### WMo3Se5S3 (P3m1): adjusting the biaxial strain in the (0001) plane to match a given band gap

Here is a search problem. For WMo3Se5S3 (P3m1), at which biaxial strain in the (0001) plane does the band gap come to 0.74 eV within 0.01 eV? The runs use vdW-DF in SIESTA. All crystal structures were first relaxed with PBE+D3(BJ), and the calculations were then done on those structures. Keep in mind that results can be obtained for -3, -1.5, 0, +1.5 and +3 % only, so those are the settings we can check.

As a starting point we take +1.5 %, which gives 0.53 eV. Since the result is too low and one point says nothing about the trend, we also try 0 %. This gives 0.72 eV. The last step went the right way but not far enough, so we go further to −3 %. This gives 0.82 eV. The results at −3 % and 0 % lie on either side of the target. A run at −1.5 %, between them, gives 0.77 eV. The target of 0.74 eV lies between the results for −1.5 % and 0 %, which are neighbours among the available settings, but neither result is within the tolerance. The closest is 0 %, with 0.72 eV. A straight line between the two results would reach the target at about −0.6 %.